The search described here concerns the biaxial strain in the plane normal to [111] at which the volume per atom of Au (fcc) attains 17.97 Å³, allowing a deviation of 0.01 Å³. It relies on calculations with PBE, run in the unnamed plane-wave code. Results can be obtained at 0, +0.42, +0.83, +1.25 and +1.67 %, and at no other settings.

A first calculation is carried out at +1.67 % and returns 18.13 Å³. It is known that stretching a crystal usually gives it more volume. As the value at this stage is too high, the search proceeds to +0.83 %, which gives 18.04 Å³. A straight line fitted to the last two values meets the target at approximately +0.18 %. The run at 0 %, the setting closest to this estimate, returns 17.97 Å³. The target is thereby reached within the tolerance, and the search closes after three runs.

The runs described above are listed in the following table in the order in which they were carried out.

```
strain (%)  volume per atom (Å³)
1.67                       18.13
0.83                       18.04
0                          17.97
```